### Searching crystals of space group P4mm for a wanted mean nearest-neighbour distance

Which of 11 crystals of space group P4mm has a mean nearest-neighbour distance of 2.48 Å, within 0.03 Å? We calculate the mean nearest-neighbour distance with PET-OMat-S in UPET, one candidate at a time. We do not need to calculate the mean atomic mass. It is known for all candidates:

```
candidate     mean atomic mass (u)
Mn2Al2GaPb                    73.5
TiPtRuW                      132.0
Cs2Sn2Br3Cl3                  84.9
SrTi2PbO6                     48.7
In3AsP2                       80.2
MgV2C2                        30.0
KNaLi2Se2                     39.0
Al2NiCu                       44.1
MnFe4Ni3Pd2                   66.7
AlRhRuMo                      81.7
Al2CoNi2Ge                    50.5
```

Earlier results give us a rule of thumb for crystals of space group P4mm. When the mean atomic mass is higher, the mean nearest-neighbour distance is mostly larger too. This guides which candidate we try.

We start with TiPtRuW. The result is 2.60 Å. That is too high. So next we pick a crystal with a lower mean atomic mass: Cs2Sn2Br3Cl3, at 84.9 u. It gives 3.07 Å. Cs2Sn2Br3Cl3 moved us away from the target. The mean atomic mass alone does not decide the result. The search continues. We are above the target. So we look for a lower mean atomic mass. MgV2C2, at 30.0 u, gives 2.03 Å. A linear estimate through the last two points gives a mean atomic mass of about 53.8 u. Among the remaining crystals, Al2CoNi2Ge is nearest (50.5 u). We get 2.49 Å. This is the crystal we were looking for.